This search covers 12 crystals that contain tantalum. It seeks a band gap of 1.71 eV (tolerance 0.10 eV) and calculates it with RPBE in SIESTA 5.4.2 for one candidate at a time. All crystal structures had first been relaxed with PBE. The mean atomic mass of each candidate is already known:

```
candidate,structure,mean atomic mass (u)
TaNb3N4,Cmmm,64.5
Ca2TaSbO6,I4/m,47.9
LaTaSi2O8,I-4,42.0
TaNb3P4,Cmmm,72.9
TaNbVN3,P-6m2,61.1
Y2TaNbO8,P2,48.3
HfTaV2Si4,Pmmm,71.7
NaLiTaNbO6,R3,40.0
Li7TaO6,R3,23.3
HfTa3C2N2,P3m1,96.7
LiTa2AgO6,Cmmm,57.3
Lu6TaNbO14,C2/m,70.3
```

Earlier results show a pattern for crystals that contain tantalum. Those with a higher mean atomic mass mostly have a smaller band gap, which guides the next pick.

The search starts with NaLiTaNbO6, which gives 3.16 eV.

Too high, so next is LiTa2AgO6, with its higher mean atomic mass (57.3 u). It comes out at 1.66 eV.

This is the crystal that was sought, and the search ends.